Finding a crystal with a chosen mean nearest-neighbour distance among crystals of space group Cm that contain tin

Search over 15 crystals of space group Cm that contain tin for a mean nearest-neighbour distance of 2.448 Å, within 0.040 Å. One PET-OMat-S calculation per candidate, run in UPET 0.3.1.

Known mean atomic mass of each candidate:

| candidate | mean atomic mass (u) |
|---|---|
| Si3Ge3SnC | 54 |
| Si3Sn2Pb3 | 118 |
| SiSn4Pb3 | 141 |
| GeSnTeS | 88 |
| Al3AgSn | 62 |
| Si10GeSn | 39 |
| CuAu2Sn3 | 136 |
| Si5SnC6 | 28 |
| Si3Ge8Sn2Pb | 79 |
| In2CdSnAsP3 | 79 |
| Si2Ge3Sn | 65 |
| SnPb | 163 |
| VSi5SnC5 | 31 |
| SiGe8Sn | 73 |
| SiSnPbC | 92 |

In earlier results for crystals of space group Cm that contain tin, mean atomic mass and mean nearest-neighbour distance mostly rise together: a higher mean atomic mass goes with a larger mean nearest-neighbour distance. The next candidate is chosen on that basis.

1. First candidate: Si3Ge8Sn2Pb, mean nearest-neighbour distance 2.499 Å.
2. Above target. Next is SiGe8Sn, with a lower mean atomic mass of 73 u: 2.485 Å.

This crystal meets the target within the tolerance. The search stops here.